## Screening of crystals that contain mercury for effective electron mass

For 11 crystals that contain mercury, the question is which one reaches an effective electron mass of 0.100 mₑ within 0.010 mₑ. One candidate after another is calculated with r2SCAN+D3(BJ), using VASP. Known from earlier calculations, the minimum direct gap of the candidates is as follows.

```
candidate   structure  minimum direct gap (eV)
HgH3CSO3         C2/c                      3.4
HgPbSe2           R3m                      0.9
HgSe           P3_221                      1.1
HgBr           I4/mmm                      2.9
HgS            P3_221                      1.7
HgCl           I4/mmm                      3.3
Cd5HgSe3S3       P3m1                      0.8
K2Hg3Sn2S8         C2                      2.2
Hg4TeSO8           P2                      1.9
HgSe             Pnma                      1.7
Hg2SO4           P2/c                      3.1
```

Among crystals that contain mercury, a larger minimum direct gap has mostly gone with a larger effective electron mass in earlier results. The choice of candidate follows this.

1. First in line is Hg2SO4. Its calculated effective electron mass is 0.381 mₑ.
2. Too high a result leads to HgS, a candidate with a smaller minimum direct gap (1.7 eV). The calculation gives 0.587 mₑ.
3. With HgS, the value moves away from the target despite the rule of thumb, so the minimum direct gap cannot be all that counts. The search proceeds. Because the last result is too high, Cd5HgSe3S3 is chosen next for its smaller minimum direct gap, 0.8 eV. It yields 0.100 mₑ.

In total three runs were needed to find the crystal that was looked for.